This section finds the strain along [1-100] under uniaxial stress that gives Si4Ge3Sn5 (P3m1) a mean nearest-neighbour distance of 2.5195 Å. The tolerance is 0.0007 Å. GFN1-xTB calculations in tblite are used. The choice of setting is limited to -4.5, -3, -1.5 and 0 %.

First run: 0 %, giving 2.5247 Å.

The current result is too high. It is known that stretching a crystal usually moves its atoms apart. This points to -1.5 %, which gives 2.5199 Å. This is within the tolerance, so the search ends.